We seek the strain along [11-20] under uniaxial stress at which La2O3 (P-3m1) attains a transverse strain of -0.38 %, within 0.09 %, using PET-OMat-S calculations in UPET. Calculations are, however, available only at -2, -1, +1 and +2 %, so the answer must be drawn from these settings alone.

At -2 %, the calculation yields 0.96 %. Because a crystal that is stretched in one direction usually shrinks across it, a value that is too high indicates which side of the range to explore. The next run, at -1 %, yields 0.45 %. Taking the last two results to lie on a straight line gives an estimate of about +0.6 %, and the run is made at the nearest available setting, +1 %. It gives -0.43 %. As this is within the tolerance of the target, the search is complete, having required three runs in all.